The aim is to find, among 13 crystals of space group P-3m1, a crystal whose electronic permittivity is 5.69 to within 0.10. Candidates are calculated one after another using PBE in VASP 6.6.1. Earlier calculations provide the band gap for every candidate, as given in the following table.

```
candidate     band gap (eV)
ScAlAg2O4             1.566
BaSr2HfTi2O9          2.168
KNaCl2                4.907
Cs2GaAgCl6            2.362
ScAlCu2O4             1.772
Ba3MgNb2O9            2.784
Rb3BrCl2              4.445
LaLu2YO6              3.174
SrMg2As2              1.342
LaScO3                3.018
Y2O3                  4.155
BaSr2TiSn2O9          2.546
MgZn2O3               1.716
```

Previous calculations on crystals of space group P-3m1 show that a lower electronic permittivity is mostly found together with a larger band gap. The next candidate is chosen with this in mind. For the first candidate, Y2O3, the electronic permittivity comes out as 4.43. The result is too low, so a crystal with a smaller band gap is taken next: LaScO3, with a band gap of 3.018 eV. It gives 5.03. From the last two results, a straight line indicates a band gap of roughly 1.767 eV. ScAlCu2O4, whose band gap of 1.772 eV is nearest among those left, gives 5.71. Since the value is sufficiently close to the target of 5.69, this is the crystal that was being looked for. The search required three runs.